# Selecting among crystals that contain oxygen by mean nearest-neighbour distance

The aim is a crystal among 14 crystals that contain oxygen whose mean nearest-neighbour distance is 2.0220 Å, within 0.0200 Å. The mean nearest-neighbour distance is obtained with PBEsol+D3(BJ) in the unnamed plane-wave code for one candidate after another.

Known values of the mean atomic mass for all candidates are given below.

```
candidate  structure  mean atomic mass (u)
Mg2ZnO3        P-3m1                    27
ScGaO3           R32                    33
AlCuO2      P6_3/mmc                    31
Mg2SiSnO6         R3                    29
Sn2CO6          C222                    38
AlAgO2          R-3m                    42
SO2             Aea2                    21
MgO2            Pa-3                    19
TiO2           Fd-3m                    27
GaInO3           R32                    47
Mg2TiO4       spinel                    23
Si2N2O        Cmc2_1                    20
ZrO2       CdI2 type                    41
ZnAlGaO4         R3m                    32
```

Earlier data on crystals that contain oxygen show that the mean nearest-neighbour distance is mostly larger where the mean atomic mass is higher. This holds for crystals that contain oxygen and directs the search.

For MgO2, the first candidate, the mean nearest-neighbour distance comes out as 1.6745 Å.

Since the value is below the target, ScGaO3 is chosen for its higher mean atomic mass of 33 u. Its result is 1.9814 Å.

This is too low, so a crystal with a higher mean atomic mass is next: Sn2CO6, at 38 u. It gives 1.6256 Å.

Against expectation, Sn2CO6 gives a value further from the target. The mean atomic mass is not the whole story, and further candidates follow. Since the value is below the target, GaInO3 is chosen for its higher mean atomic mass of 47 u. Its result is 2.0188 Å.

The search ends with this crystal, which meets the target of 2.0220 Å after four runs.